The question here is what biaxial strain in the (001) plane brings the mean nearest-neighbour distance of NiSi3P4 (I-42m) to 2.1884 Å, within 0.0010 Å. Runs with PET-MAD-S 1.6+D3(BJ) in UPET 0.3.1 are used to find it. The data set contains runs for -1, 0, +1 and +2 %, and for no other settings.

A first run is made at 0 %. It gives 2.1823 Å.

Because stretching a crystal usually moves its atoms apart, a value that is too low tells us which side to search next. The next setting is +1 %, with a result of 2.1887 Å. Since this falls within the tolerance, the search is complete.